To identify which of 12 crystals that contain cadmium reaches a Young's modulus of 38 GPa, within 2 GPa, the candidates are calculated in turn with PBEsol in VASP. The table below lists the volume per atom of the candidates as known from earlier calculations.

| candidate | volume per atom (Å³) |
|---|---|
| Zn2CdTe3 (P6_3mc) | 29.965 |
| MgZn2CdO4 (I-42m) | 12.817 |
| MgZn2CdS4 (I-42m) | 21.328 |
| Mg2Zn3CdO6 (Cm) | 12.537 |
| CdHg3TeS3 (P3m1) | 27.465 |
| CsCdAs3O6 (R3) | 19.892 |
| Cd3HgSe3S (R3m) | 27.523 |
| AlInCdSe4 (I-4) | 26.494 |
| Mg4CdS5 (I-4m2) | 22.963 |
| Cd3HgTe3S (Pm) | 31.836 |
| Mg2CdAg (Heusler) | 18.924 |
| MgCdGe2As4 (I-4) | 24.824 |

Earlier results for crystals that contain cadmium show that a larger volume per atom mostly goes with a lower Young's modulus. This is used to guide the choice.

Mg2Zn3CdO6 is calculated first and yields 99 GPa.

The result exceeds the target, and a candidate with a larger volume per atom is therefore chosen, namely Zn2CdTe3 (29.965 Å³). It yields 51 GPa.

As the value is too high, Cd3HgTe3S is calculated next, its volume per atom being larger at 31.836 Å³. The result is 37 GPa.

The target is met by this crystal, so no further candidates are examined.